### What strain along [0001] under uniaxial stress brings the mean nearest-neighbour distance of AlGaIn2O6 (P-6m2) to a target value

To find the strain along [0001] under uniaxial stress at which the mean nearest-neighbour distance of AlGaIn2O6 (P-6m2) comes to 2.000 Å (within 0.001 Å), I ran PBE calculations in CP2K. Runs were only possible at 0, +0.75, +1.5 and +2.25 %, so the answer is limited to those points.

The first run, at 0 %, gives 1.989 Å. Here the physics helps: stretching a crystal usually moves its atoms apart. With the current value too low, the search moves to +1.5 %, giving 1.998 Å.

Still short of the target after a step the right way, so the run goes on to +2.25 %. It gives 2.003 Å. Since +1.5 % and +2.25 % are adjacent settings and their results straddle 2.000 Å without either landing within tolerance, there is nothing more to try. The nearest is +1.5 %, giving 1.998 Å. Drawing a straight line between the two gives about +1.80 %.

If you want to check the numbers, every run is in the table below, in the order of the steps above.

```
strain (%)  mean nearest-neighbour distance (Å)
0                                         1.989
1.5                                       1.998
2.25                                      2.003
```